I looked for the strain along [001] under uniaxial stress at which the mean nearest-neighbour distance of TaNb7N8 (Fmm2) hits 2.222 Å (tolerance 0.001 Å), using PET-MAD-S 1.6 in UPET 0.3.1. Runs are only available at -3, -2, -1 and 0 %.

A first run at 0 % gives 2.227 Å. Stretching a crystal usually moves its atoms apart. With the current value too high, that points to −1 %, and the run there gives 2.222 Å. This is within the tolerance, and the search is done.